**Tuning the lattice parameter a of WMoSe3S (P2_1/m) through the pressure**

We look for the pressure that gives WMoSe3S (P2_1/m) a lattice parameter a of 5.657 Å, within 0.001 Å, using r2SCAN+D3(BJ) calculations in VASP. The available runs cover 0, 0.5, 1 and 1.5 GPa and nothing in between.

The search opens at 0.5 GPa, where the result is 5.649 Å. The value so far is too low. Since pressure usually shortens the lattice parameters, the next setting to try is 0 GPa, which gives 5.657 Å. This result falls inside the tolerance, and the search stops here.